Screening crystals that contain indium for a target band gap

Target: a band gap of 2.00 eV within 0.10 eV, among 14 crystals that contain indium. Each candidate is calculated in turn with G0W0@PBE in VASP. Before these calculations, each structure was relaxed with LDA. Each candidate's mean atomic mass is known beforehand and listed below.

| candidate | structure | mean atomic mass (u) |
|---|---|---|
| ScInN2 | R-3m | 46.9 |
| Sc2AlInN4 | P2/m | 36.0 |
| YScInN3 | P3m1 | 48.5 |
| GaInN2 | Pmc2_1 | 53.1 |
| AlInO3 | R3c | 38.0 |
| GaIn3N4 | Cm | 58.8 |
| Sc2AlInN4 | Pmm2 | 36.0 |
| AlIn3O6 | R3 | 46.7 |
| AlGaInN3 | P2_1 | 42.3 |
| ScAlGa2In2N6 | P1 | 43.8 |
| GaInP2 | P3m1 | 61.6 |
| In4AsP3 | Pmm2 | 78.4 |
| AlIn3P4 | P-43m | 61.9 |
| AlInO3 | R32 | 38.0 |

For crystals that contain indium, earlier results link a higher mean atomic mass mostly to a smaller band gap. The search uses this to choose candidates.

1. The search starts with Sc2AlInN4 (Pmm2), whose band gap comes out as 2.40 eV.
2. Too high. Next is AlInO3 (R32), whose mean atomic mass is higher at 38.0 u, giving 4.53 eV.
3. With AlInO3 (R32), the result moves away from the target despite its mean atomic mass. The search proceeds. Since the value is too high, the search moves to a higher mean atomic mass: AlIn3P4 (61.9 u), giving 2.00 eV.

This crystal meets the target 2.00 eV within the tolerance and ends the search after three runs.